The question is which strain along [0001] under uniaxial stress gives Co3IrSi4 (R3) a volume per atom of 11.341 Å³, with a tolerance of 0.007 Å³. Runs with r2SCAN in the unnamed code settle it. The calculations cover only the settings -1, 0, +1 and +2 %.

The search opens with a run at 0 %. It yields 11.302 Å³. The value so far is too low. Since stretching a crystal usually gives it more volume, the next run moves to +2 %, which gives 11.389 Å³. A straight line through the last two runs reaches the target at about +0.9 %. The nearest available setting is +1 %, and it gives 11.346 Å³. This lies within the tolerance, and the search ends after three runs.

For reference, the next table gathers all of these runs in the sequence in which they were performed.

```
strain (%)  volume per atom (Å³)
0                         11.302
2                         11.389
1                         11.346
```